Adjustment of biaxial strain in the (001) plane to reach a chosen band gap for SiGe5N8 (Pm)

At which biaxial strain in the (001) plane the band gap of SiGe5N8 (Pm) reaches 2.66 eV, within 0.02 eV, is determined below by a series of PBE+D3(BJ) calculations in CP2K. Geometries were taken from a prior relaxation with r2SCAN. The available runs are restricted to the settings -0.8, 0, +0.8 and +1.6 %.

Starting at 0 %, the calculation returns 2.58 eV. The result lies below the target. To establish the direction, a second calculation is carried out at +0.8 %, which yields 2.46 eV. A linear estimate from the last two runs places the target near -0.53 %. The closest setting available, -0.8 %, yields 2.67 eV. This meets the target within the tolerance, and the search is concluded.